The task is to find the share of Sb replaced by P at which In2SbAs (P3m1) has a lattice parameter a of 4.244 Å, to within 0.010 Å. The lattice parameter a is calculated with PET-OMAD-S+D3(BJ) in UPET 0.3.1. The available settings are 0, 33.3, 66.7 and 100 %, and no other values can be run.

Starting at 0 %, we obtain 4.390 Å.

Next comes 66.7 %, which gives 4.247 Å. It is chosen because the first run, made at the extreme setting, gave a value that was too high, so only settings on the opposite side are left to try. No more runs are needed, since this result is within the tolerance of the target.